**Finding the pressure that gives MgCu3O4 (P-43m) a target density**

At which pressure does the density of MgCu3O4 (P-43m) reach 5.393 g/cm³, within 0.030 g/cm³? We answer this with PBE calculations in Quantum ESPRESSO 7.5. Only 0, 4, 8, 12 and 16 GPa can be chosen as settings for a run.

The starting run at 0 GPa comes out at 4.885 g/cm³. The value so far is too low. Since pressure raises the density, the next run uses 8 GPa, which gives 5.159 g/cm³. Drawing a straight line through the last two points, we expect the target at about 14.8 GPa. At 16 GPa, the nearest setting we can use, the result is 5.399 g/cm³. This matches the target of 5.393 g/cm³ within the tolerance, so the search stops after three runs.